We look for a crystal with a density of 3.556 g/cm³, give or take 0.100 g/cm³, among 14 crystals of space group R3m. The calculations use rev-vdW-DF2 in VASP 6.6.1 and are done for one candidate at a time. We already know the mean atomic mass of all candidates:

```
candidate,mean atomic mass (u)
Ga3Sb2As2N3,64
HgSbAs,132
InBiSb2Te6,133
InTe,121
GeSn3C6,50
VGeSnC,64
Ge2SnSb2Se6,89
Ni2AsI,80
Sc2GeTe2S2,69
CaRuN2,42
ScSnBiTe4,126
AlInAsCl,63
Ge3SnSe3S,76
GeTe,100
```

For crystals of space group R3m, earlier results suggest that the density tends to be higher when the mean atomic mass is higher. We let this guide the search.

Our first choice is InTe, which gives 5.575 g/cm³. We are above the target, so we move to AlInAsCl, with a lower mean atomic mass of 63 u. Its result is 3.614 g/cm³. That matches the target of 3.556 g/cm³, and the search is complete.